Among 12 gallium-doped crystals, one with a substitution energy of 2.5 eV (tolerance 0.1 eV) is sought. The substitution energy is calculated candidate by candidate using r2SCAN in VASP 6.6.1. Each candidate's change in volume per atom is already known from earlier work and is given in the table below.

```
candidate	crystal structure	defect	change in volume (%)
CdSiP2	I-42d	Ga-doped, cell of 32 atoms	0.9
In2AsP	R3m	Ga-doped, cell of 28 atoms	-1.6
MgCdS2	R-3m	Ga-doped, cell of 28 atoms	-0.7
SiGe3O8	Pmmm	Ga-doped, cell of 48 atoms	0.6
SiC	P6_3mc	Ga-doped, cell of 32 atoms	1.2
Co2NiSi6	P-3m1	Ga-doped, cell of 36 atoms	0.8
ZnHgS2	P3m1	Ga-doped, cell of 36 atoms	1.2
Si3N4	I-43d	Ga-doped, cell of 28 atoms	2.2
SnSiO4	Cmmm	Ga-doped, cell of 24 atoms	-2.0
Si2GeC	Pmm2	Ga-doped, cell of 32 atoms	-0.6
Al3BiSbAs	P3m1	Ga-doped, cell of 24 atoms	-0.2
Nb2AlC	P6_3/mmc	Ga-doped, cell of 32 atoms	-0.1
```

For gallium-doped crystals, previous results suggest that the substitution energy is mostly higher when the change in volume per atom is larger, and the candidates are chosen with this in mind.

The first calculation, for Ga-doped In2AsP, gives a substitution energy of −0.2 eV.

The value is below the target. The next candidate has a larger change in volume per atom: Ga-doped SiC, at 1.2 %, which gives 2.6 eV.

With this result the crystal sought has been found, and the search ends.